Target: lattice parameter a of AlNi (CsCl type) equal to 2.865 Å within 0.002 Å, varying share of Ni replaced by Co. Method SevenNet-0, code SevenNet 0.13.0. Only 0, 25, 50, 75 and 100 % can be run, and nothing in between.

Starting at 25 % gives 2.880 Å.
The value is above target. To find the direction, a second run at 50 % gives 2.872 Å.
Fitting a line through the last two results puts the target near 72 %. I ran the nearest setting, 75 %: 2.864 Å.
The target was 2.865 Å, and this result is within the tolerance, which ends the search.